Which of the crystals of space group P4/mmm has the wanted density

The target is a density of 3.9 g/cm³, within 0.4 g/cm³. There are 14 crystals of space group P4/mmm to choose from. Candidates are calculated one by one, using MACE-MPA-0 in MACE 0.3.16.

No calculation is needed for the mean atomic mass. It is known for every candidate, as listed.

```
candidate  mean atomic mass (u)
ZrVAl6                       38
FeCoNi2                      58
Sr2ZrOsO6                    55
Hf2VNi                      117
CaTi3O6                      28
LiMgH2                        8
Y2Ga8Co                      72
TiAlNi6                      53
K2PtCl4                      59
Cs2PdCl4                     73
Ti2TaAlW4                   130
InCuPt2                     142
TaFePb2O6                    75
Sc2BiBrO4                    55
```

Earlier results cover crystals of space group P4/mmm. In them, the density is mostly higher where the mean atomic mass is higher. This helps decide which candidate to try.

1. The search begins with Hf2VNi. The density is 11.4 g/cm³.
2. This lies above the target. A lower mean atomic mass should help. TiAlNi6 is taken next, with a mean atomic mass of 53 u. The result is 7.7 g/cm³.
3. That is too high. So the next crystal should have a lower mean atomic mass. The choice is LiMgH2, with a mean atomic mass of 8 u. It gives 1.2 g/cm³.
4. Draw a straight line through the last two results. It reaches the target near a mean atomic mass of 27 u. The closest remaining candidate is CaTi3O6, with 28 u. Its result is 4.0 g/cm³.

That is close enough to 3.9 g/cm³. So this crystal is the answer. It took four runs.